**The biaxial strain in the (11-20) plane at which TiCo6Ge6 (P6/mmm) reaches a target mean nearest-neighbour distance**

The aim is to find the biaxial strain in the (11-20) plane at which the mean nearest-neighbour distance of TiCo6Ge6 (P6/mmm) reaches 2.399 Å, to within 0.003 Å. The mean nearest-neighbour distance is calculated with PBEsol in GPAW 26.7.0. Calculations are available only at the following settings: -2, -1, 0, +1 and +2 %.

Starting at 0 %, the result is 2.420 Å. Because stretching a crystal usually moves its atoms apart, a value that is too high points the search towards -2 %, where the result is 2.379 Å.

The last two runs, joined by a straight line, point to about -1.0 %. The nearest setting that can be used is -1 %, giving 2.399 Å. This is within the tolerance, and the search ends after three runs.